Target: a strain normal to the plane of -0.7 % for TaNb2C3 (P-3m1), within 0.1 %. Calculations with MACE-MPA-0 in MACE 0.3.16 search over biaxial strain in the (0001) plane. Available settings for runs: -1.6, -0.8, +0.8 and +1.6 %, and none in between.

The first run, at -0.8 %, gives 0.7 %.

The value so far is too high. Since a crystal that is stretched in a plane usually gets thinner across it, the next run uses +0.8 %, which gives -0.7 %. That meets the target of -0.7 % within tolerance. The search stops here, after two runs.